### CdS (zinc blende): finding the strain along [111] under uniaxial stress that gives the wanted density

For CdS (zinc blende), which strain along [111] under uniaxial stress gives a density of 4.818 g/cm³? A result within 0.006 g/cm³ counts. We find out with Stillinger-Weber in LAMMPS 22 Jul 2025. Only a fixed set of settings can be run: -1, 0, +1 and +2 %.

The first run, at -1 %, gives 4.860 g/cm³. The last value was too high. Since stretching a crystal usually lowers its density, the right move is toward +1 %. The result there is 4.801 g/cm³.

A straight line through the last two runs reaches the target at about +0.4 %. The nearest available setting is 0 %. It gives 4.830 g/cm³. Here the search ends without a match. Between the neighbouring settings 0 % and +1 %, the results bracket 4.818 g/cm³. Neither is close enough. The closer one is 0 %, at 4.830 g/cm³. A straight-line estimate puts the target at roughly +0.4 %.